For ZrHf2Te2Se4 (C2/m), the biaxial strain in the (100) plane giving a volume per atom of 26.934 Å³ within 0.080 Å³ is located with PBE+D3(BJ) calculations in VASP. Results can be obtained at 0, +1.2, +2.4 and +3.6 % and at no intermediate or additional settings.

At 0 %, a value of 25.981 Å³ is obtained. It is known that stretching a crystal usually gives it more volume. With the current value too low, +1.2 % was therefore chosen next, and 26.453 Å³ was obtained. From a straight line through the last two results, the target is expected at about +2.4 %. The run at +2.4 %, the nearest possible, gives 26.961 Å³. Since the target is reached within the tolerance, the search is complete.